The question is which of 14 sheets that contain sulfur reaches an ionisation energy of 6.71 eV within 0.07 eV. Each candidate gets its own r2SCAN+D3(BJ) calculation in VASP. The geometries come from an earlier relaxation with PBE+D3(BJ).

For reference, here is the band gap of every candidate from earlier calculations.

```json
[
  {"candidate": "SnSeS", "form": "single layer", "band gap (eV)": 1.217},
  {"candidate": "Sb4Te3S3", "form": "single layer", "band gap (eV)": 0.841},
  {"candidate": "Sb4Te4SeS", "form": "2 layers", "band gap (eV)": 0.588},
  {"candidate": "In2S3", "form": "3 layers", "band gap (eV)": 0.992},
  {"candidate": "ZnPS3", "form": "3 layers", "band gap (eV)": 2.642},
  {"candidate": "InS", "form": "single layer", "band gap (eV)": 2.370},
  {"candidate": "LaBiS2O", "form": "2 layers", "band gap (eV)": 0.846},
  {"candidate": "Bi2S3", "form": "parallel, S over S", "band gap (eV)": 1.285},
  {"candidate": "GaS", "form": "single layer", "band gap (eV)": 2.873},
  {"candidate": "Bi4Se3S3", "form": "single layer", "band gap (eV)": 1.304},
  {"candidate": "GeS2", "form": "4 layers", "band gap (eV)": 1.594},
  {"candidate": "Sb2Te2S", "form": "single layer", "band gap (eV)": 1.053},
  {"candidate": "SnS2", "form": "turned 180°, S over Sn", "band gap (eV)": 1.763},
  {"candidate": "Sb4Se3S3", "form": "2 layers", "band gap (eV)": 1.135}
]
```

Earlier results for sheets that contain sulfur show that those with a larger band gap mostly have a higher ionisation energy. I use this to guide the choice. I start with Sb2Te2S, which gives 5.24 eV. That is too low, so I take a crystal with a larger band gap: InS, with 2.370 eV. It gives 6.70 eV. I stopped here, since this crystal fits the target of 6.71 eV.